Our goal here is a band gap of 0.49 eV for ZrSe2 (CdI2 type), within 0.01 eV. We vary the biaxial strain in the (0001) plane and calculate each setting with mBJ in VASP 6.6.1. Before these calculations, we relax the crystal structures with a different method, r2SCAN+D3(BJ). We can only run calculations at -2.25, -1.5, -0.75 and 0 %, so those are the settings we have to work with.

At 0 %, our first calculation gives 0.73 eV. Starting at an end of the range, we get a value that is too high. That leaves one direction to search in. -0.75 % comes next and gives 0.70 eV.

That step goes the right way but not far enough, so we push on to -1.5 %, which gives 0.60 eV. Fitting a straight line to the last two results, we land at roughly -2.33 %. The closest setting is -2.25 %, and there we get 0.48 eV. This one lands close enough to 0.49 eV, inside the tolerance, and the search ends.

The table below lists every run from above, in the order we ran them.

| strain (%) | band gap (eV) |
|---|---|
| 0 | 0.73 |
| -0.75 | 0.70 |
| -1.5 | 0.60 |
| -2.25 | 0.48 |